The aim is an effective electron mass of 0.529 mₑ (within 0.020 mₑ) among 11 crystals of space group Cm. PBE calculations in GPAW treat one candidate at a time.

As a starting point, the table below gives the band gap of each candidate from earlier calculations.

```
candidate       band gap (eV)
Li4SiGeTe6              0.787
MgZn4CdO6               0.806
Cs2Rb2Se3S3             0.995
Ge6Sn3Te3Se2S4          0.381
Mg6Te3Se2S              1.855
HfSi2GeO8               3.047
ZnBe2Cd4HgSe8           0.694
KScZn2F8                4.173
LiPSe2                  0.303
MgCd2HgTe4              0.620
Mg3CdO4                 1.813
```

The choice of candidates relies on a trend from earlier results for crystals of space group Cm: a larger band gap mostly goes with a larger effective electron mass. We begin with KScZn2F8, obtaining 0.636 mₑ. Since the value is too high, HfSi2GeO8 is tried next, having a smaller band gap of 3.047 eV. It yields 0.524 mₑ. Since this agrees with the target of 0.529 mₑ, the search ends with this crystal.